Target: a density of states near the Fermi level of 0.34 states/eV per atom, within 0.05 states/eV per atom. Candidates: 14 films with (010) faces. Method: PBEsol in Quantum ESPRESSO, one crystal per run.

For each candidate we already have the mean nearest-neighbour distance from previous calculations, as listed here:

| candidate | crystal structure | film | mean nearest-neighbour distance (Å) |
|---|---|---|---|
| VPt2(010) | Immm | 5.7 Å | 2.64 |
| Pd2RhIr(010) | C2/m | 6.8 Å | 2.60 |
| NbW(010) | Cmme | 9.1 Å | 2.72 |
| TiIrSi2(010) | P2_1/m | 6.0 Å | 2.41 |
| ZrHfMo2C4(010) | C2/m | 6.3 Å | 2.08 |
| Ti2Ir2Si3Ge(010) | – | 9 Å, Ge at the surface | 2.40 |
| PtIrSiGe(010) | P2_1/m | 7.2 Å | 2.37 |
| NiPtSi2(010) | Pmc2_1 | 11.6 Å | 2.31 |
| Ti3CN2(010) | C2/c | 13.5 Å | 2.06 |
| Hf4CN(010) | Cmmm | 7.5 Å | 2.21 |
| TiMo2(010) | P2_1/m | 11.0 Å | 2.62 |
| SrFeCuO3(010) | Amm2 | 7.9 Å | 1.96 |
| TiTa(010) | Cmmm | 13.7 Å | 2.73 |
| HfTiNbN3(010) | Imm2 | 4.4 Å | 2.13 |

For films with (010) faces, previous results indicate that the density of states near the Fermi level mostly rises with the mean nearest-neighbour distance: a larger mean nearest-neighbour distance tends to mean a higher density of states near the Fermi level. The choice of candidate follows this trend.

1. We start with ZrHfMo2C4(010). It gives 0.53 states/eV per atom.
2. Too high. We move to a crystal with a smaller mean nearest-neighbour distance, namely SrFeCuO3(010) (1.96 Å), which gives 0.38 states/eV per atom.

This is close enough to the target, and the search among the candidates ends here after two runs.